Here the goal is a band gap of 2.290 eV, to within 0.060 eV, among 10 crystals of space group Imm2. I did the calculations one by one with PW91 in SIESTA. I took the crystal structures from an earlier relaxation with PBEsol and did not relax them again.

I started from the mean atomic mass, which is known for all candidates:

```json
[
  {"candidate": "Ta2NbN3", "mean atomic mass (u)": 83},
  {"candidate": "GaIn4Sb5", "mean atomic mass (u)": 114},
  {"candidate": "Al2GaAs3", "mean atomic mass (u)": 58},
  {"candidate": "AlGa4AsP4", "mean atomic mass (u)": 50},
  {"candidate": "GaIn2P3", "mean atomic mass (u)": 65},
  {"candidate": "GaIn2As3", "mean atomic mass (u)": 87},
  {"candidate": "AlGaInP3", "mean atomic mass (u)": 51},
  {"candidate": "ZrAl2PbO6", "mean atomic mass (u)": 45},
  {"candidate": "GaIn2Sb3", "mean atomic mass (u)": 111},
  {"candidate": "Al2GaSbAs2", "mean atomic mass (u)": 66}
]
```

In earlier results for crystals of space group Imm2, the ones with a higher mean atomic mass mostly had a smaller band gap, which is what I used here.

The first candidate is GaIn2P3, and its band gap comes out as 0.987 eV.

That is too low. The next candidate has a lower mean atomic mass. It is AlGa4AsP4, at 50 u, and it gives 1.520 eV.

To bring the value up, ZrAl2PbO6 is chosen for its lower mean atomic mass (45 u). Result: 2.315 eV.

So this crystal is the answer, after three runs.